At what strain along [11-20] under uniaxial stress does the minimum direct gap of Ga3InSe4 (P3m1) reach 0.353 eV, within 0.020 eV? This is determined by calculations with PBE+D3(BJ) in the unnamed code. Calculations are possible at -2.4, -1.2, 0, +1.2 and +2.4 % and at no other settings.

The search begins at 0 %, with a result of 0.559 eV. As the value is above the target and one run cannot show the direction, the next run is at -1.2 %. The result is 0.654 eV. By a linear estimate from the last two runs, the target lies near +2.6 %. The closest available setting, +2.4 %, gives 0.362 eV. Since this is within the tolerance, the search is closed, having taken three runs in total.